Searching among crystals with the Heusler structure for a crystal with a chosen Fermi velocity

The aim is to find which of 10 crystals with the Heusler structure has a Fermi velocity of 13.12 ×10⁵ m/s, within 0.40 ×10⁵ m/s, calculating one candidate at a time with PBE in FLEUR. All structures come from an earlier relaxation with LDA.

For all candidates the mean atomic mass is known in advance, as the table shows.

<table>
<tr><th>candidate</th><th>mean atomic mass (u)</th></tr>
<tr><td>Ca2AgAu</td><td>96.2</td></tr>
<tr><td>Co2RuSi</td><td>61.8</td></tr>
<tr><td>Cd2AgAu</td><td>132.4</td></tr>
<tr><td>AlCo2Mo</td><td>60.2</td></tr>
<tr><td>CrCo2Si</td><td>49.5</td></tr>
<tr><td>MnCrGa2</td><td>61.6</td></tr>
<tr><td>Li2AgSb</td><td>60.9</td></tr>
<tr><td>FeCo2Si</td><td>50.4</td></tr>
<tr><td>Mg2AgAu</td><td>88.4</td></tr>
<tr><td>MnCo2Si</td><td>50.2</td></tr>
</table>

For crystals with the Heusler structure, earlier results indicate that Fermi velocity is mostly higher where mean atomic mass is higher. The search uses this to pick candidates. For the first candidate, AlCo2Mo, the Fermi velocity comes out at 2.50 ×10⁵ m/s. Too low. Next is Cd2AgAu, whose mean atomic mass of 132.4 u is higher, with a result of 14.83 ×10⁵ m/s. Too high. Next is Mg2AgAu, whose mean atomic mass of 88.4 u is lower, with a result of 12.93 ×10⁵ m/s. This crystal is the one that was looked for, and the search ends here.